I search 11 crystals of two elements for a maximum zone-centre phonon frequency without LO shift of 507.4 cm⁻¹, within 40.0 cm⁻¹, calculating each candidate in turn with PBE in VASP.

The table below lists the mean atomic mass of each candidate, which is already known.

```
candidate           mean atomic mass (u)
SiSn (C2/c)                        73.40
RbH (rock salt)                    43.24
NaTl2 (P6/mmm)                    143.92
CoW2 (fluorite)                   142.20
RbF (rock salt)                    52.23
SrH2 (Pnma)                        29.88
SiGe3 (P3m1)                       61.49
SiO2 (C2)                          20.03
TaSi2 (Fddd)                       79.04
Nb3Ag (Cu3Au type)                 96.65
Si5Ge (I-4m2)                      35.51
```

The choice follows what earlier results show for crystals of two elements, namely that the maximum zone-centre phonon frequency without LO shift tends to fall as the mean atomic mass rises.

I start with RbF, which gives 135.6 cm⁻¹. Below the target. A crystal with a lower mean atomic mass comes next, SiO2 with 20.03 u, giving 1165.2 cm⁻¹. A linear estimate from the last two results gives a mean atomic mass of roughly 40.60 u. The closest remaining candidate is RbH (43.24 u), which yields 396.3 cm⁻¹. The straight line through the last two results crosses the target at a mean atomic mass near 39.89 u. The nearest candidate still open is Si5Ge, with 35.51 u, and its result is 487.4 cm⁻¹. The result lies within the tolerance, so this crystal is the one sought.